# The minimum direct gap across crystals of three elements and the choice of a candidate

We search 10 crystals of three elements for a crystal with a minimum direct gap of 3.26 eV, accepting deviations up to 0.10 eV. Each candidate is calculated separately with PBE in CP2K.

The table below gives, for each candidate, the formation energy obtained in earlier calculations.

<table>
<tr><th>candidate</th><th>structure</th><th>formation energy (eV/atom)</th></tr>
<tr><td>Al3Sb2P</td><td>P3m1</td><td>-0.271</td></tr>
<tr><td>HfSnO4</td><td>Pnc2</td><td>-2.527</td></tr>
<tr><td>ScAl3N4</td><td>Pm</td><td>-1.457</td></tr>
<tr><td>CaY2Se4</td><td>spinel</td><td>-1.914</td></tr>
<tr><td>Zr2N2O</td><td>I4/mmm</td><td>-2.167</td></tr>
<tr><td>LaScO3</td><td>C2/m</td><td>-3.325</td></tr>
<tr><td>LiNbO3</td><td>R3c</td><td>-2.557</td></tr>
<tr><td>SrZrO3</td><td>R3m</td><td>-3.248</td></tr>
<tr><td>Cd2SeS</td><td>Cm</td><td>-0.658</td></tr>
<tr><td>LiBiTe2</td><td>R3m</td><td>-0.401</td></tr>
</table>

In earlier results for crystals of three elements, those with a higher formation energy have mostly shown a smaller minimum direct gap, and the selection of candidates relies on this.

1. We begin with HfSnO4, and the calculation gives 2.81 eV.
2. The result is below the target, so we continue with SrZrO3, a candidate with a lower formation energy (-3.248 eV/atom), and obtain 3.86 eV.
3. By a straight line through the last two results, the target lies near a formation energy of -2.836 eV/atom. LiNbO3 comes closest among the rest (-2.557 eV/atom) and gives 3.55 eV.

With the target set at 3.26 eV, the computed values and the rule behind the search indicate that the crystal sought should have a formation energy somewhere between -2.557 eV/atom and -2.527 eV/atom. None of the untried candidates lies in that range, so the search ends after three runs. The result that came nearest was 3.55 eV, obtained for LiNbO3.